Which of 10 copper vacancies has a defect formation energy of 2.0 eV, within 0.1 eV? The defect formation energy is calculated one candidate at a time with SevenNet-0 in SevenNet.

For each candidate, the outward shift of the neighbours from earlier calculations is shown in the table.

| candidate | crystal structure | defect | mean outward shift of neighbours (Å) |
|---|---|---|---|
| Cu4O3 | I4_1/amd | Cu vacancy (2-fold site), cell of 27 atoms | 0.09 |
| AlGaCu2S4 | I-4 | Cu vacancy (site 1 of 2), +2.25% biaxial strain in the (001) plane, cell of 31 atoms | −0.02 |
| Al6CuPt | P4/mmm | Cu vacancy, cell of 31 atoms | −0.04 |
| LaCuTeO | P4/nmm | Cu vacancy, cell of 31 atoms | −0.03 |
| GaCuSiSe4 | I-4 | Cu vacancy, cell of 34 atoms | −0.10 |
| La2CuAgSb4 | P-4m2 | Cu vacancy, cell of 31 atoms | −0.01 |
| CuBiSeO | P4/nmm | Cu vacancy, cell of 31 atoms | −0.04 |
| CuPt3 | Cu3Au type | Cu vacancy, cell of 31 atoms | −0.03 |
| GaCuO2 | P6_3/mmc | Cu vacancy, cell of 31 atoms | 0.06 |
| Na6CuAuO4 | Cmmm | Cu vacancy, cell of 47 atoms | 0.27 |

Earlier data on copper vacancies show a trend. A larger outward shift of the neighbours mostly comes with a higher defect formation energy. A first calculation on the Cu vacancy in La2CuAgSb4 gives 0.3 eV. Too low. Next is the Cu vacancy in Na6CuAuO4, whose outward shift of the neighbours is larger at 0.27 Å. The result is 2.0 eV. This crystal matches the target. No further candidates are needed.